For Ni2PtSi2Ge (Pmm2), we search for the pressure at which the lattice parameter b equals 3.18 Å within 0.01 Å. All runs use PET-OMat-S in UPET 0.3.1. Runs are possible at 0, 4, 8 and 16 GPa, and at no other setting.

The first run, at 8 GPa, gives 3.23 Å.

The current result is too high. We use the fact that pressure usually shortens the lattice parameters and choose 16 GPa as the next setting. This run gives 3.18 Å.

That is close enough to the target 3.18 Å, and the search ends. It takes two runs in total.